### Searching crystals that contain tellurium for a wanted effective electron mass

Task: which of 11 crystals that contain tellurium has an effective electron mass of 0.586 mₑ, within 0.020 mₑ? We calculate the effective electron mass with PBEsol in ABINIT 10.8.3, one candidate at a time.

Earlier calculations provide one more number per candidate, the band gap. See the table.

| candidate | structure | band gap (eV) |
|---|---|---|
| CaIn2Te4 | I-4 | 1.05 |
| Zn5Te4Se | I-4 | 1.19 |
| Zn2TeSe | P3m1 | 0.46 |
| LiSbTe2 | R-3m | 0.68 |
| Zn2Pb2TeSe2S | P3m1 | 0.54 |
| KPTeH2O3 | Cm | 2.94 |
| Zn6Te3Se2S | Pm | 0.90 |
| NaLiGeTeO6 | R3 | 3.01 |
| K3NaTeSeO6 | P3 | 3.83 |
| Na2TeO4 | Cmcm | 2.23 |
| Mg5Te4Se | I-4 | 2.29 |

For crystals that contain tellurium, earlier results show that a larger band gap mostly goes with a larger effective electron mass. We use this to pick the next candidate.

1. First we calculate Zn2TeSe. Its effective electron mass is 0.087 mₑ.
2. The result is too low. Next comes a crystal with a larger band gap. We take Mg5Te4Se (2.29 eV) and get 0.168 mₑ.
3. This is too low. So we pick a crystal with a larger band gap: K3NaTeSeO6, with 3.83 eV. It gives 1.359 mₑ.
4. A straight line through the last two results reaches the target at a band gap of about 2.83 eV. The nearest remaining candidate is KPTeH2O3, with 2.94 eV. We get 0.598 mₑ.

This value is close enough to 0.586 mₑ. We have found our crystal.